Calculations with UPET, using PET-OMAD-S, are employed to determine the pressure at which the lattice parameter a of HfO2 (P4_2/nmc) equals 3.555 Å to within 0.002 Å. Calculations are, however, available only at 0, 2.5, 5, 7.5 and 10 GPa, so the answer must be drawn from these settings alone.

We begin at 7.5 GPa, which gives 3.521 Å. It is known that pressure usually shortens the lattice parameters. As the result obtained so far is too low, the search moves accordingly to 2.5 GPa, where the value is 3.543 Å. Drawing a straight line through the two most recent results, one expects the target at roughly −0.2 GPa. At 0 GPa, the nearest available setting, the value is 3.556 Å. The target of 3.555 Å is thereby met to within the tolerance, and the search stops here.